Which of 13 crystals of three elements has an effective hole mass of 0.28 mₑ, within 0.02 mₑ? We calculate the effective hole mass with r2SCAN+D3(BJ) in VASP 6.6.1, one candidate at a time.

Earlier calculations give the band gap of each candidate, listed in the table below.

| candidate | structure | band gap (eV) |
|---|---|---|
| BiSbSe3 | R3m | 0.380 |
| ZnSiN2 | P3m1 | 1.230 |
| Hg2SO4 | P2/c | 2.319 |
| GaIn3Se4 | Pm | 0.826 |
| Mg3H4O5 | P-3m1 | 4.906 |
| PTeI | P3m1 | 0.919 |
| BiIO | Pnma | 2.396 |
| Si4SnC5 | P3m1 | 0.901 |
| Al3In2As5 | R3m | 1.323 |
| Hf3Se5S | Cm | 0.890 |
| Ga2SeS | C2/m | 1.677 |
| In4Se3S | Pm | 0.918 |
| Zr2HfS6 | P-31m | 1.215 |

Earlier results for crystals of three elements show that those with a larger band gap mostly have a larger effective hole mass. We use this to guide the choice. We start with Zr2HfS6. Its effective hole mass is 0.79 mₑ. The result is above the target. We therefore pick a crystal with a smaller band gap, BiSbSe3 (0.380 eV), and get 0.24 mₑ. A straight line through the last two results puts the target at a band gap of about 0.441 eV. Of the remaining candidates, GaIn3Se4 (0.826 eV) comes nearest, and it gives 0.23 mₑ. The result for GaIn3Se4 is further off, although the rule of thumb said otherwise. This shows that the band gap does not tell the whole story. We go on. We need a higher result, which points to a larger band gap. PTeI, with 0.919 eV, gives 0.42 mₑ. Since we are above the target, we move to a smaller band gap and try Hf3Se5S, with a band gap of 0.890 eV. This gives 0.28 mₑ. That meets the target of 0.28 mₑ within the tolerance, so this is the crystal we wanted.